Which of 9 crystals of space group Cm that contain oxygen has a band gap of 1.542 eV, within 0.050 eV, is determined with rev-vdW-DF2 in VASP 6.6.1, the band gap being calculated for one candidate at a time.

For each candidate, the formation energy from earlier calculations is shown in the table.

```
candidate  formation energy (eV/atom)
MgZn3O4                         -1.53
WMo3O12                         -2.12
Cu3GeO4                         -0.71
Zn3GeO4                         -1.23
BaSn3O4                         -1.66
Ge3Pb5O8                        -1.19
Mg2GePbO4                       -1.97
Mg2CdGeO4                       -1.78
SiTe3O                          -0.07
```

Earlier results for crystals of space group Cm that contain oxygen show that a higher formation energy mostly goes with a smaller band gap. This is used to guide the choice.

1. Mg2GePbO4 is calculated first and yields 1.373 eV.
2. Too low a value is obtained, so the search moves to a lower formation energy. For WMo3O12, with -2.12 eV/atom, the result is 1.546 eV.

The crystal sought is thus found after two runs.